## Finding the right share of S replaced by Te for a chosen maximum zone-centre vibration frequency in Li3NbS4 (P-43m)

The task is to find the share of S replaced by Te at which Li3NbS4 (P-43m) has a maximum zone-centre vibration frequency of 444.1 cm⁻¹, within 5.0 cm⁻¹, using PBE calculations in CP2K. Not every setting is open to calculation. Runs can be carried out at 25, 50, 75 and 100 % only.

To begin with, a calculation at 50 % yields 455.3 cm⁻¹. The value is above the target. With a single point the direction is unclear, so the next run is at 25 %, giving 463.7 cm⁻¹.

The last two points, joined by a straight line, suggest about 83 %. Taking the nearest setting, 75 %, the result is 442.0 cm⁻¹. That meets the target within the tolerance, so no further runs are needed.

Laid out in order, the runs described above look like this.

| share replaced (%) | max. vibration at Γ (cm⁻¹) |
|---|---|
| 50 | 455.3 |
| 25 | 463.7 |
| 75 | 442.0 |